Calculations with PBE+D3(BJ), performed in VASP, are used to find the biaxial strain in the (0001) plane at which BiTe (P-3m1) has a mean nearest-neighbour distance of 3.1216 Å, allowing a deviation of 0.0020 Å. Calculations are available only at the settings -1.2, 0, +1.2 and +2.4 %.

The initial run is made at +1.2 % and gives 3.1125 Å. At this stage the value was too low. It is known that stretching a crystal usually moves its atoms apart. The search therefore turned to +2.4 %, and the result was 3.1228 Å. This meets the target of 3.1216 Å within the tolerance, and the search concludes after two runs. If the results are interpolated, the setting that gives exactly 3.1216 Å is about +2.26 %.